Search among crystals of two elements for a given longitudinal speed of sound

Sought: which of 16 crystals of two elements has a longitudinal speed of sound of 4.279 km/s, within 0.200 km/s. The longitudinal speed of sound is calculated with PBEsol in the unnamed code, one candidate at a time.

The candidates and their volume per atom, taken from earlier calculations:

```
candidate   structure  volume per atom (Å³)
PbTe        rock salt                  33.4
TiMo             Cmmm                  15.4
In4C3            R-3m                  16.7
GaRe3           Pm-3n                  14.5
BePd        CsCl type                  10.9
Sc2O3             R-3                  12.1
MoB2         I4_1/amd                   8.6
Nb3Te4         P6_3/m                  25.3
Ni8W           I4/mmm                  10.9
SnSe2            Pbca                  28.3
Mg3Al      Cu3Au type                  20.7
Al2Se3           Immm                  21.0
NiMo3      Cu3Au type                  14.0
PtAs2            Pa-3                  17.8
ThSc3      Cu3Au type                  25.3
Th3Sc      Cu3Au type                  29.0
```

Previous results for crystals of two elements indicate that a larger volume per atom mostly comes with a lower longitudinal speed of sound. Candidates were chosen with this in mind.

The first candidate is MoB2, with a longitudinal speed of sound of 8.623 km/s. Above target, so the next candidate has a larger volume per atom: SnSe2 at 28.3 Å³, giving 2.532 km/s. A straight line through the last two points meets the target at a volume per atom of about 22.6 Å³. Al2Se3 is taken as nearest, at 21.0 Å³, and gives 4.886 km/s. The value lies above the target. A larger volume per atom is therefore sought, and Nb3Te4, at 25.3 Å³, gives 4.145 km/s. This crystal matches the target, so the search is stopped. Total: four runs.